**Which pressure gives Rb2S (antifluorite) the wanted maximum zone-centre phonon frequency without LO shift**

At which pressure does the maximum zone-centre phonon frequency without LO shift of Rb2S (antifluorite) reach 207.89 cm⁻¹, within 3.00 cm⁻¹? We answer this with PBE calculations in Quantum ESPRESSO. Only the settings 0, 1.5, 3 and 6 GPa are available for runs.

A first run at 3 GPa returns 178.43 cm⁻¹.

This is too low, and one run does not show which way to go. A second run at 6 GPa gives 207.46 cm⁻¹. This meets the target of 207.89 cm⁻¹ within the tolerance, and the search stops.